Pb7Bi4Se13 (C2/m): strain along [100] under uniaxial stress required for a specified uniaxial stress

The task is to find the strain along [100] under uniaxial stress at which the uniaxial stress of Pb7Bi4Se13 (C2/m) reaches 0.165 GPa, within 0.030 GPa. Each run is a PET-OMAD-S calculation in UPET 0.3.1. The set of permitted settings is limited to -1, -0.5, +0.5 and +1 %.

The initial run is made at -0.5 % and gives -0.171 GPa.

The current value is too low. Since more stretching needs more tensile stress, the next run uses +0.5 %, which gives 0.167 GPa.

This is within the tolerance of the target, and the search ends after two runs.